The aim here is to find the shear strain between [0001] and [11-20] at which the minimum direct gap of ScAlGaN3 (P3m1) comes to 3.210 eV, within 0.010 eV. Each step is a G0W0@PBE calculation run in VASP. Note for reference: the atomic positions and cells were relaxed with PBEsol before these calculations were run. Since calculations could be done at 0, +1.8, +3.6 and +5.4 % only, the question must be answered among these values.

At 0 %, the starting point, the result is 3.303 eV. The first run used a setting at the end of the available range, and its result was too high. Only settings on one side therefore remain, and the next to try is +1.8 %, which gives 3.236 eV.

The step helped but was too small, so we continue to +3.6 % and find 3.177 eV. So the search ends without a match. Between +1.8 % and +3.6 % the result passes through 3.210 eV, but neither setting lands within the tolerance. The nearer is +1.8 % (3.236 eV). Interpolating linearly, the target would be met at about +2.6 %.